The search covers 10 crystals of space group Cmmm, with the goal of a maximum atomic spin moment of 3.785 μB to within 0.100 μB. Candidates are calculated one by one with PBE as implemented in GPAW. The crystal structures were relaxed beforehand with a different method, PBEsol. From earlier calculations, the density of states near the Fermi level is known for every candidate. The values are shown below.

```
candidate,DOS within 0.2 eV of the Fermi level (states/eV per atom)
NbRuO4,0.7
Co2NiCu,1.1
MnAg3,0.5
MnCu3,0.5
VBiSe4,0.7
HfVO4,0.5
Co2NiPt,1.1
TaCrTe4,0.6
MnAu3,0.4
CoPb3S4,0.5
```

For crystals of space group Cmmm, earlier results show a general trend: where the density of states near the Fermi level is higher, the maximum atomic spin moment is mostly smaller. This trend guides the choice.

The calculation for NbRuO4, the first candidate, gives 0.265 μB. This is too low, so the next candidate should have a lower density of states near the Fermi level: MnAg3, with 0.5 states/eV per atom. It gives 3.743 μB. This crystal meets the target of 3.785 μB within the tolerance, and the search ends after two runs.